Which of 11 crystals of space group R3m that contain carbon has a bulk modulus of 205 GPa, within 5 GPa? We calculate the bulk modulus candidate by candidate with SevenNet-0 in SevenNet. The following table gives the formation energy of the candidates, as obtained in earlier calculations.

| candidate | formation energy (eV/atom) |
|---|---|
| Si2Sn2C | 0.63 |
| ZrTaSiC | -0.69 |
| Si3PbC4 | 0.88 |
| Sc2Al2GeC2 | -0.12 |
| HfTa2Nb2C5 | -0.69 |
| TaNbC | -0.57 |
| HfTaVC2 | -0.62 |
| TaSi7C8 | -0.24 |
| GeSnCO | 0.01 |
| HfTiCO | -1.80 |
| Si7GeC8 | -0.19 |

Among crystals of space group R3m that contain carbon, a higher formation energy has mostly gone together with a lower bulk modulus in earlier results, and the search makes use of this. We start with TaNbC. The calculation gives 235 GPa. The result lies above the target. We move to a higher formation energy and choose TaSi7C8 (-0.24 eV/atom), which yields 205 GPa. The value meets the target of 205 GPa within the tolerance, so this crystal is the one we want.